The task is to find which of 15 crystals of space group R3m has a maximum zone-centre phonon frequency without LO shift of 219.81 cm⁻¹, within 20.00 cm⁻¹. We calculate the maximum zone-centre phonon frequency without LO shift for one candidate at a time with PET-MAD-S 1.6 in UPET. We start from the volume per atom of each candidate, which earlier calculations provide. The table shows the values.

```
candidate   volume per atom (Å³)
Al2InBAs4                  21.93
Al7As5P2                   22.22
AlB3As2P2                  14.54
Mo4Ge3Sn                   17.79
AlBN2                       8.17
Cd2SnPb2S5                 23.56
GePb5C4                    21.24
Al2In2BAs5                 23.16
Cd3Hg2SeS4                 26.34
VTlC2                      14.58
Ga7AsP6                    20.57
AlCuSeS                    20.07
Hf4TiC2N3                  11.59
Ag3Au3Sn2                  19.37
HgPtAs2                    24.45
```

Among crystals of space group R3m, a larger volume per atom mostly goes with a lower maximum zone-centre phonon frequency without LO shift, according to earlier results. That helps us decide which candidate to try.

We start with Ga7AsP6, which gives 382.77 cm⁻¹.

The value is above the target, so we go to a larger volume per atom. Cd2SnPb2S5, with 23.56 Å³, gives 258.27 cm⁻¹.

A linear estimate from the last two results points to a volume per atom of roughly 24.48 Å³. The closest candidate left is HgPtAs2, at 24.45 Å³, which gives 216.89 cm⁻¹.

Its value is close enough to 219.81 cm⁻¹, which makes it the crystal we wanted. The search took three runs.